Among 14 crystals that contain arsenic I want to find one with a transverse speed of sound of 3.550 km/s, within 0.070 km/s. The transverse speed of sound is computed with PET-OMAD-S in UPET 0.3.1 for one candidate after another.

From earlier calculations I already know the mean nearest-neighbour distance of each candidate:

| candidate | structure | mean nearest-neighbour distance (Å) |
|---|---|---|
| KSn2AsBr2 | P-6m2 | 3.06 |
| Li3As | P6_3/mmc | 2.53 |
| La4AsP3 | Pm-3m | 3.02 |
| Li4Zn4AsP3 | P-43m | 2.47 |
| GaB4As5 | Cm | 2.10 |
| Al4GaIn2As7 | Imm2 | 2.48 |
| AlIn4As3P2 | C2 | 2.49 |
| LiZnAs | half-Heusler | 2.55 |
| Ga3AsP2 | P3m1 | 2.37 |
| Al6As2PN3 | P31m | 2.04 |
| AlIn4AsP4 | R3m | 2.50 |
| AlGa2InAs4 | P-4m2 | 2.48 |
| Ga3InSb3As | R3m | 2.58 |
| Nb2AsP | Pmm2 | 2.55 |

Among crystals that contain arsenic, a larger mean nearest-neighbour distance has mostly gone with a lower transverse speed of sound in earlier results, so I let that steer the search. The first candidate is AlIn4AsP4. It gives 2.578 km/s. The value falls short, so I look for a smaller mean nearest-neighbour distance and pick GaB4As5, at 2.10 Å. Its result is 3.972 km/s. That is too high, so I turn to a crystal with a larger mean nearest-neighbour distance: Li4Zn4AsP3, at 2.47 Å. It gives 3.509 km/s. That meets the target 3.550 km/s within the tolerance, so the search ends with this crystal.